Matching a wanted density among crystals that contain silicon

Using PBE in VASP, we calculate the density of 11 crystals that contain silicon one by one until one reaches 3.21 g/cm³ within 0.20 g/cm³. For guidance, the table gives the mean atomic mass of every candidate, already known.

```
candidate   structure  mean atomic mass (u)
Be2TlSi2       I4/mmm                 55.71
CaSi2N2          Cmmm                 24.85
Si2Sn       CdI2 type                 58.29
MnSi4C          F-43m                 29.88
InSi2B3         P-3m1                 33.90
Ba3Si      Cu3Au type                110.02
Nb3Si2O         P-6m2                 58.48
Si7P             Cmm2                 28.45
NiSi           P4/mmm                 43.39
Mg3Si2N         P-4m2                 23.85
SiB2             Pmmn                 16.57
```

Among crystals that contain silicon, a higher mean atomic mass has mostly gone with a higher density in earlier results, and the choice follows this.

Run 1, NiSi: 6.33 g/cm³. The result is above the target, so the next candidate has a lower mean atomic mass. SiB2, at 16.57 u, gives 3.13 g/cm³. At 3.13 g/cm³, SiB2 meets the target after two runs.